In this exercise we look among 12 crystals that contain manganese for one with a longitudinal speed of sound of 4.82 km/s, within 0.10 km/s. The longitudinal speed of sound is calculated for one candidate at a time with SevenNet-l3i5 in SevenNet 0.13.0. Earlier calculations already give the volume per atom for each candidate, as listed in the following table.

| candidate | volume per atom (Å³) |
|---|---|
| Mn3Ni3Sn2 (Amm2) | 13.706 |
| MnCdO2 (R-3m) | 12.510 |
| MnAlSn (P4/nmm) | 17.099 |
| Mn3Fe9Co4 (Pmmm) | 11.352 |
| MnCoNiPd (Pmmm) | 12.711 |
| Mn6FeNi (Pm-3) | 11.300 |
| Mn2FeNi (P2/m) | 10.722 |
| Mn2InB2 (Cmmm) | 10.729 |
| Mn3Zn4Pt (Cmmm) | 13.925 |
| Mn2CoPt (P4/mmm) | 13.655 |
| MnPtGe (P6_3/mmc) | 15.280 |
| CaMnTe2 (C2/m) | 28.979 |

We can guide the search with a trend seen in earlier results for crystals that contain manganese: where the volume per atom is larger, the longitudinal speed of sound is mostly lower.

The first candidate is MnAlSn, and the calculation gives 4.30 km/s. Because the value is below the target, we look for a smaller volume per atom and take Mn3Zn4Pt (13.925 Å³). Its result is 3.79 km/s. Contrary to the rule of thumb, Mn3Zn4Pt takes us further from the target. Clearly the volume per atom does not decide everything, and the search goes on. Since we are below the target, the next candidate should have a smaller volume per atom. We choose Mn2InB2, whose volume per atom is 10.729 Å³, and get 5.61 km/s. A straight line through the last two results puts the target at a volume per atom of about 12.116 Å³. Nearest remaining: MnCdO2 (12.510 Å³), which gives 5.19 km/s. A straight line through the last two results puts the target at a volume per atom of about 14.079 Å³. Of the candidates left, Mn3Ni3Sn2 is closest, at 13.706 Å³. It gives 4.68 km/s. From the last two results, a linear estimate gives a volume per atom of roughly 13.378 Å³. Among the candidates left, Mn2CoPt is nearest with 13.655 Å³. The result is 4.89 km/s. With this result the search is over, because this crystal is the one being sought.